On the strain along [001] under uniaxial stress required for a chosen volume per atom in SiGeSe2S2 (C2)

At which strain along [001] under uniaxial stress does the volume per atom of SiGeSe2S2 (C2) reach 24.683 Å³, within 0.010 Å³? Calculations with PBEsol in CP2K are used to find out. No setting other than -0.5, 0, +0.5 and +1 % is available for a run.

A first calculation at 0 % yields 24.599 Å³.

The current result is too low, and stretching a crystal usually gives it more volume. This points to +1 % as the next setting. The run there gives 24.764 Å³.

The last two runs, joined by a straight line, meet the target near +0.51 %. Of the available settings, +0.5 % is closest. It gives 24.683 Å³.

The search ends here, after three runs. The result is within the tolerance.